The minimum direct gap of MgSiN2 (I-42d) as a function of thickness of a film with (110) faces: locating a target value

For MgSiN2 (I-42d), we look for the thickness of a film with (110) faces that gives a minimum direct gap of 2.92 eV, accepting a deviation of 0.03 eV. The runs are done with VASP 6.6.1 at the PBE level. Before these calculations, all structures were relaxed with PBEsol. The runs can only be carried out at the following settings: 4.9, 8.1, 11.4 and 14.7 Å.

Run 1 is made at 11.4 Å. Result: 2.85 eV. The value is below the target. A single run does not show the direction, so we try 4.9 Å next and obtain 2.23 eV. The last step went the wrong way. We turn around and try 14.7 Å, on the other side. It gives 2.93 eV. The result is within the tolerance, which completes the search. In total we made three runs.